**Which of the crystals of space group C222 meets the formation energy requirement**

Which of 10 crystals of space group C222 has a formation energy of −0.4543 eV/atom, within 0.0200 eV/atom? To answer this, the formation energy is calculated with PBEsol in SIESTA for one candidate after another. From earlier calculations, the volume per atom is already known for each candidate. The values are as follows.

```
candidate  volume per atom (Å³)
GaInSb2                   25.31
In8AuSb                   26.09
Si2CO6                    11.60
CoNiSn8                   22.19
In8AuPd                   24.01
In8CdPd                   24.78
NiPdSn8                   23.25
NbMo2Si6                  13.64
W2MoSi6                   13.37
Mg3Ag5                    17.42
```

In earlier results for crystals of space group C222, the volume per atom and the formation energy mostly rise together, so that a larger volume per atom tends to mean a higher formation energy. The candidates are picked with this in mind.

The search begins with In8AuSb. Its formation energy is −0.0435 eV/atom. This is too high, so the next candidate has a smaller volume per atom: CoNiSn8, whose volume per atom is 22.19 Å³. It gives −0.0767 eV/atom. Since the value is too high, the next choice is Mg3Ag5, with a smaller volume per atom of 17.42 Å³. The result is −0.1993 eV/atom. The result is above the target. We therefore move to a crystal with a smaller volume per atom, namely W2MoSi6 (13.37 Å³), which gives −0.4446 eV/atom. This crystal meets the requirement, and the search ends here.